Locating the biaxial strain in the (001) plane at which Zr4HfNbN6 (Cm) reaches a target density

For Zr4HfNbN6 (Cm), we vary the biaxial strain in the (001) plane until the density matches 8.794 g/cm³ within 0.040 g/cm³. All runs use PET-MAD-S 1.6 in UPET. The available settings are limited to -3, -1.5, 0, +1.5 and +3 %.

The search begins at 0 %, which gives 8.402 g/cm³.
We know that stretching a crystal usually lowers its density. As the present value is too low, the search continues with −1.5 % and obtains 8.587 g/cm³.
The last two runs define a straight line that meets the target at about −3.2 %. We therefore calculate at −3 %, the nearest option, which gives 8.778 g/cm³.
This satisfies the tolerance, and the search concludes.

All runs from the procedure above appear in the following table in the order we carried them out.

| strain (%) | density (g/cm³) |
|---|---|
| 0 | 8.402 |
| −1.5 | 8.587 |
| −3 | 8.778 |